**Finding a crystal with the required density of states near the Fermi level among crystals of space group I4/mmm that contain hafnium**

The density of states near the Fermi level is to be 0.560 states/eV per atom, within 0.008 states/eV per atom, for one of 8 crystals of space group I4/mmm that contain hafnium. Candidates are calculated singly with PBE, using Quantum ESPRESSO.

Earlier calculations give the volume per atom of each candidate, listed below.

```
candidate	volume per atom (Å³)
Hf2Au	20.64
LiHf2	21.07
Hf3Nb2C5	12.02
ZrHf3N4	11.82
Hf2Ag	20.79
HfTi2N3	10.45
Hf2Cu	18.87
Zr2HfTi2N5	11.17
```

Earlier results suggest that, for crystals of space group I4/mmm that contain hafnium, a larger volume per atom usually comes with a higher density of states near the Fermi level, so we choose accordingly. Candidate 1 is Hf2Cu, with a density of states near the Fermi level of 0.509 states/eV per atom. Too low. We therefore take LiHf2, whose volume per atom is larger (21.07 Å³), and obtain 0.564 states/eV per atom. That is close enough to the target, so this crystal is the answer.